Solution: the pressure needed for a given lattice parameter a of InCuAg2 (P3m1)

At which pressure does the lattice parameter a of InCuAg2 (P3m1) reach 2.89 Å, within 0.01 Å? Calculations with PET-OMAD-S in UPET 0.3.1 answer this. The available settings are 0, 2, 4 and 6 GPa, and no other values can be run.

A first run is made at 0 GPa, and it gives 2.95 Å. The value so far is too high. Since pressure usually shortens the lattice parameters, the next setting to try is 4 GPa, which gives 2.91 Å. A straight line through the last two runs reaches the target at about 6.0 GPa. The nearest available setting is 6 GPa, which gives 2.89 Å. No more runs are needed, since this result is within the tolerance of the target.